## Screening crystals that contain tin for a target transverse speed of sound

Sought here is a crystal among 15 crystals that contain tin with a transverse speed of sound of 5.5 km/s, within 0.1 km/s. Values come from MACE-MPA-0 in MACE 0.3.16, one candidate at a time.

Already known for every candidate is its mean atomic mass, given here.

```
candidate      structure  mean atomic mass (u)
SiGeSnO6              P1                    35
Ir3SnO8             Immm                    69
Co2Cu3AgSn2         Amm2                    82
Ba3Zr2SnO9        P4/mmm                    57
ZnAg2SnO4           C2/m                    58
Si2Ge3Sn              Cm                    65
SiGe2SnO8           C2/c                    35
GeSn         zinc blende                    96
Ge4Sn3C3              Cm                    68
InCuSn2            P-6m2                   104
GeSnS4               I-4                    53
Si5Ge2SnC4            R3                    38
Si2GeSnO8           Imm2                    31
Si3SnO8             Immm                    28
SrMnSn2           I4/mmm                    95
```

Among crystals that contain tin, earlier results show that a higher mean atomic mass mostly goes with a lower transverse speed of sound, and the choice follows this.

A first calculation, for Ba3Zr2SnO9, returns 3.7 km/s.

Too low. Turning to a lower mean atomic mass, the next candidate is Si3SnO8 (28 u), which gives 5.5 km/s.

That matches the target of 5.5 km/s, so this is the crystal the search was looking for. Total: two runs.